To determine the share of Hf replaced by Zr that gives HfS2 (CdI2 type) a lattice parameter a of 3.6520 Å (within 0.0020 Å), I performed calculations with r2SCAN+D3(BJ) in VASP. The available data are limited to the settings 0, 33.3, 66.7 and 100 %.

At 100 %, the starting point, the result is 3.6694 Å. I began at one end of the range of settings, and the result there was too high. All remaining candidates lie on the opposite side, so the second run uses 33.3 %. It gives 3.6364 Å. A linear estimate from the last two results places the target near 65 %. I therefore ran at 66.7 %, the closest setting available, which gives 3.6530 Å. That is close enough to 3.6520 Å, and the search is complete.